Among 13 crystals of space group R32, a band gap of 0.706 eV, within 0.100 eV, is sought. Each candidate is calculated in turn with SCAN in VASP. The structures used here were relaxed with PBEsol in advance. The following table gives the known mean atomic mass of each candidate.

| candidate | mean atomic mass (u) |
|---|---|
| NbCrWN3 | 61.8 |
| LaFe2SbO6 | 46.8 |
| Pb5Sb | 193.0 |
| LiAgOs2O6 | 59.1 |
| MgGeO3 | 29.0 |
| GaInO3 | 46.5 |
| SrTiAl2O6 | 28.5 |
| SrZrAl2O6 | 32.9 |
| Pb5Bi | 207.5 |
| ScIn3O6 | 48.5 |
| AlInSe3 | 75.7 |
| TaNb2C3 | 67.1 |
| CrAlWN3 | 50.8 |

Within crystals of space group R32, earlier results show mean atomic mass and band gap mostly moving in opposite directions, a higher mean atomic mass with a smaller band gap. This guides the search.

The search starts with SrTiAl2O6, which gives 2.158 eV. The value lies above the target, so AlInSe3 is chosen for its higher mean atomic mass, 75.7 u. It yields 0.642 eV. The result is within the tolerance. This crystal is the one sought, found after two runs.